Among 8 crystals of four elements, one is wanted with a band gap of 2.07 eV, give or take 0.09 eV. The band gap comes from PBE calculations in Quantum ESPRESSO 7.5, run for one candidate at a time. For each candidate, the formation energy is known from earlier calculations:

| candidate | formation energy (eV/atom) |
|---|---|
| Ba3Mg2Ta3Sb10 (Amm2) | -0.10 |
| K2La2Ti3O10 (I4/mmm) | -3.03 |
| BaTi2PbO6 (I4mm) | -2.71 |
| Fe2Ni3Pd2Ru (Pmm2) | 0.05 |
| Lu2GaInO6 (P-6m2) | -2.64 |
| CaOsSeO2 (P4/mmm) | -1.11 |
| LaFePtSi2 (I-4m2) | -0.82 |
| Ca2TiPbO6 (Fm-3m) | -2.25 |

In earlier results for crystals of four elements, the ones with a higher formation energy mostly had a smaller band gap. This serves as a guide for the search.

A first calculation for CaOsSeO2 yields a band gap of 0.00 eV. That is below the target. Next comes K2La2Ti3O10, with a lower formation energy of -3.03 eV/atom, and it gives 2.12 eV. That is close enough to 2.07 eV, which makes this the crystal the search was after.